## Solution: choosing the strain along [010] under uniaxial stress that gives Al3GaP4 (Cm) its wanted electronic permittivity

Sought is the strain along [010] under uniaxial stress that brings the electronic permittivity of Al3GaP4 (Cm) to 9.047, to within 0.005, as calculated with PBEsol in VASP. The setting must be one of 0, +1.2, +2.4 and +3.6 %, as no other runs are possible.

A first calculation at 0 % yields 8.947. Result of the first run: too low, at an extreme setting. That leaves the settings on one side only. Next: +2.4 %, which gives 8.996. The last step went the right way but not far enough, so the next run is at +3.6 %, further on. It gives 9.044. Here the result meets the target of 9.047 within the tolerance, and the search is finished.